Calculations with PET-OMAD-S+D3(BJ), performed in UPET, are used to determine the pressure at which CO2 (Pbcn) attains a lattice parameter b of 5.921 Å, within 0.040 Å. The setting can take only the values 0, 2, 4 and 8 GPa, and no others are available for calculation.

At 0 GPa, the first run yields 6.370 Å. At this stage the result was too high. It is known that pressure usually shortens the lattice parameters. Accordingly, the search moved to 2 GPa, where the calculated value was 5.911 Å. This satisfies the tolerance. In total the search comprised two runs.